We want to find the pressure at which AlN (rock salt) has a mean nearest-neighbour distance of 2.019 Å, give or take 0.001 Å. To get there we run PBEsol calculations in the unnamed plane-wave code. The list of possible settings is short: 0, 1.5, 3 and 6 GPa. Nothing outside that list can be run.

We begin at 0 GPa, which gives 2.023 Å. Here the physics tells us where to go: pressure usually brings the atoms closer together. Our value is too high, so we step to 1.5 GPa and get 2.019 Å. This is close enough to 2.019 Å, and we can stop after two runs.